Among 8 crystals of space group P-43m, one with a lattice parameter a of 6.22 Å, within 0.07 Å, is sought. Candidates are calculated one at a time with rVV10 in VASP 6.6.1.

For all candidates the mean atomic mass is known beforehand:

| candidate | mean atomic mass (u) |
|---|---|
| TiAl3N4 | 23.1 |
| Mg3Sb2P4 | 48.9 |
| In4P3N | 70.8 |
| In4Sb3N | 104.8 |
| Mg3Sb2As4 | 68.5 |
| GaAl3N4 | 25.8 |
| In4As3N | 87.3 |
| YAl3N4 | 28.2 |

In earlier results for crystals of space group P-43m, mean atomic mass and lattice parameter a mostly rise together, a higher mean atomic mass coming with a larger lattice parameter a. The next candidate is chosen accordingly.

The first candidate is In4P3N, with a lattice parameter a of 5.75 Å.

That is too low, so a crystal with a higher mean atomic mass comes next: In4As3N, with 87.3 u. It gives 5.94 Å.

The value is too low, so In4Sb3N is tried next for its higher mean atomic mass of 104.8 u. It gives 6.27 Å.

This is the crystal that was looked for, and the search ends.